The question was which biaxial strain in the (001) plane brings the mean nearest-neighbour distance of AlGa3P4 (P-43m) to 2.349 Å, give or take 0.002 Å. I answered it with r2SCAN runs in GPAW 26.7.0. Keep in mind that the settings are limited to -2.4, -1.2, 0, +1.2 and +2.4 %.

I started at 0 %. That gave 2.370 Å. So far the value is too high. Since stretching a crystal usually moves its atoms apart, the next setting should be -2.4 %. It gives 2.349 Å. This lies within the tolerance of the target. The search took two runs.